Search over biaxial strain in the (0001) plane for a target Fermi velocity of TiSe2 (CdI2 type)

The question was at which biaxial strain in the (0001) plane the Fermi velocity of TiSe2 (CdI2 type) reached 4.610 ×10⁵ m/s, within 0.040 ×10⁵ m/s. I answered it with calculations using LDA+SOC in FLEUR MaX-R8.1. The crystal structures had been relaxed with PBE+D3(BJ) before these calculations. The set of settings open to calculation was -3.6, -2.4, -1.2 and 0 %, and nothing else.

Starting at 0 %, I got 4.143 ×10⁵ m/s. The result from the first run, made at an end setting, was too low. Because no setting existed past that end, the search could only continue in one direction, and -1.2 % gave 4.401 ×10⁵ m/s. The last two runs, joined by a straight line, pointed to about -2.2 %. The closest setting I could use was -2.4 %, and it gave 4.637 ×10⁵ m/s. The result was within the tolerance, which ended the search after three runs.

Here are all the runs described above, in the order I ran them:

| strain (%) | mean Fermi velocity (×10⁵ m/s) |
|---|---|
| 0 | 4.143 |
| -1.2 | 4.401 |
| -2.4 | 4.637 |